At which shear strain between [1-100] and [0001] does the band gap of SiC (P6_3mc) reach 3.25 eV, within 0.01 eV? Calculations with DD-r2SCANH in VASP answer this. The crystal structures were relaxed beforehand with HSE06. The search is limited to the settings 0, +1.2, +2.4 and +3.6 %, since runs are possible there and nowhere else.

Starting at +1.2 %, the calculation gives 3.41 eV. That is too high. One run does not show which way to go, so a second run is made at +3.6 %. It gives 3.25 eV. This is within the tolerance, and the search ends after two runs.